Target: a mean nearest-neighbour distance of 2.8727 Å for InSb (zinc blende), to within 0.0090 Å. Variable: share of In replaced by Ga. Calculations: PET-OMat-S, UPET. Calculations are available only at 0, 25, 50, 75 and 100 %.

Run 1: 50 %, result 2.7546 Å. The value falls short of the target. One run does not show which way to go, so the next is at 0 %, giving 2.8726 Å. This satisfies the tolerance for the target value 2.8727 Å, and the search ends after two runs.